Exercise: at which biaxial strain in the (001) plane does the volume per atom of SnSiO4 (Pc) reach 17.71 Å³, within 0.06 Å³? We answer this with PBEsol calculations in VASP. Consider only 0, +1.5, +3 and +4.5 %, since runs at any other setting are not possible here.

A first calculation at 0 % gives 17.29 Å³. The value so far is too low. Since stretching a crystal usually gives it more volume, the next setting is +3 %. It gives 18.05 Å³. A straight line through the last two runs reaches the target at about +1.7 %. The nearest available setting is +1.5 %, which gives 17.68 Å³. Since this agrees with the target 17.71 Å³ within the tolerance, the search stops here.

For reference, every run is collected in the following table, in order of execution.

| strain (%) | volume per atom (Å³) |
|---|---|
| 0 | 17.29 |
| 3 | 18.05 |
| 1.5 | 17.68 |